The search concerns TiO2 (P4_2/mnm): which biaxial strain in the (001) plane gives a strain normal to the plane of 0.536 %, within 0.070 %? It is carried out with r2SCAN in the unnamed plane-wave code. Runs are restricted to the settings -1, -0.5, +0.5 and +1 %.

First, -1 % is tried, giving 0.671 %. The value so far is too high. Since a crystal that is stretched in a plane usually gets thinner across it, -0.5 % was run next. It gave 0.328 %. The results of -1 % and -0.5 %, two neighbouring settings, lie on either side of 0.536 %. Neither is within the tolerance, so no setting is found. The nearer result is that of -1 %, 0.671 %. Interpolating linearly gives an estimate of about -0.80 %.